Calculations with PBEsol in the unnamed code are used to find the biaxial strain in the plane normal to [001] that brings the pressure of Ge (diamond) to -1.9 GPa within 0.1 GPa. Calculations are available only at the following settings: -3, -2.5, -2, -1.5, -1, -0.5, +0.5, +1, +1.5, +2, +2.5 and +3 %.

The starting point is -1.5 %. The result there is 1.3 GPa. With the result too high, the next setting is chosen on the side indicated by physics: stretching a crystal lowers the pressure in it. The run at +0.5 % returns -0.4 GPa.

The change was in the correct direction but insufficient, so the search continues further to +1 %, where the value is -0.8 GPa. Using a linear estimate from the last two runs, the target lies at about +2.38 %. The nearest available setting, +2.5 %, gives -1.9 GPa. This satisfies the tolerance, and the search is concluded.